**Identification of a crystal with a specified surface energy among films with (10-10) faces**

The aim is to identify which of 11 films with (10-10) faces has a surface energy of 1.7 J/m² within 0.1 J/m². Candidates are calculated one after another with LDA in VASP. For each candidate, the mean nearest-neighbour distance obtained in earlier calculations is shown below.

```
candidate        crystal structure    film  mean nearest-neighbour distance (Å)
CoSn(10-10)                 P6/mmm   6.0 Å                                2.485
HfTi2CN2(10-10)              P-3m1   5.3 Å                                1.948
NiPt(10-10)                   R-3m   5.4 Å                                2.473
Al5InSb6(10-10)               P31m  13.1 Å                                2.648
CuPtSn2(10-10)               P-3m1  14.1 Å                                2.611
CdTe(10-10)               wurtzite  15.7 Å                                2.750
MgTe(10-10)              NiAs type  14.7 Å                                2.891
ScAlN2(10-10)                 R-3m   3.5 Å                                1.935
MgSn2Br6(10-10)              P-31m  12.2 Å                                2.685
YSc2N3(10-10)                P-3m1   5.6 Å                                2.009
CoAgSb2(10-10)               P-3m1  10.4 Å                                2.537
```

In earlier results for films with (10-10) faces, the surface energy is mostly lower when the mean nearest-neighbour distance is larger. The selection of candidates is based on this.

The first candidate is MgTe(10-10), for which a surface energy of 0.6 J/m² is obtained.

A smaller mean nearest-neighbour distance is sought in the next candidate because the last result lies below the target. This leads to CuPtSn2(10-10), with 2.611 Å, which gives 1.1 J/m².

This result is below the target, so a crystal with a smaller mean nearest-neighbour distance is taken next: CoSn(10-10), whose mean nearest-neighbour distance is 2.485 Å. It gives 1.8 J/m².

The search ends here, since this crystal reaches the target of 1.7 J/m² within the tolerance after three runs.